A wanted formation energy within a set of crystals of four elements

Here we search 11 crystals of four elements for a formation energy of -2.8201 eV/atom within 0.1000 eV/atom. We run r2SCAN calculations in the unnamed plane-wave code, one candidate after the other. The table below lists the mean nearest-neighbour distance of each candidate, taken from earlier calculations.

| candidate | structure | mean nearest-neighbour distance (Å) |
|---|---|---|
| Sr3Ca3Nb2O8 | Fmmm | 2.381 |
| ZnAlCuBi2 | Pmmm | 2.738 |
| Sr4VAlO8 | C2/m | 2.074 |
| AlInAuAs3 | Cm | 2.495 |
| Y3Sc2InN6 | P3m1 | 2.343 |
| Hf2Pt3Ir3B2 | P4mm | 2.216 |
| Y4Pt4GeSn3 | P-43m | 2.834 |
| Ca3ZrAs2C | P-6m2 | 2.632 |
| GaIn5As3P3 | P31m | 2.516 |
| Hf2AlPt2Sb | I-42d | 2.667 |
| Ba2NbFeO6 | Fm-3m | 2.181 |

Earlier results for crystals of four elements show that those with a larger mean nearest-neighbour distance mostly have a higher formation energy. We use this to guide the choice.

The first candidate is Y4Pt4GeSn3, and its formation energy comes out as -1.0980 eV/atom. Too high. We therefore choose AlInAuAs3, with a smaller mean nearest-neighbour distance of 2.495 Å, and obtain -0.1615 eV/atom. With AlInAuAs3, the result moved away from the target although the mean nearest-neighbour distance pointed the other way. We take this into account and go on. Since we are above the target, we move to a smaller mean nearest-neighbour distance. The candidate is Sr4VAlO8 (2.074 Å), and it gives -3.0987 eV/atom. The linear estimate gives a mean nearest-neighbour distance of about 2.114 Å. The nearest candidate left is Ba2NbFeO6, whose mean nearest-neighbour distance is 2.181 Å, and its result is -2.8501 eV/atom. This crystal is the one we were looking for, since its result lies within the tolerance of the target.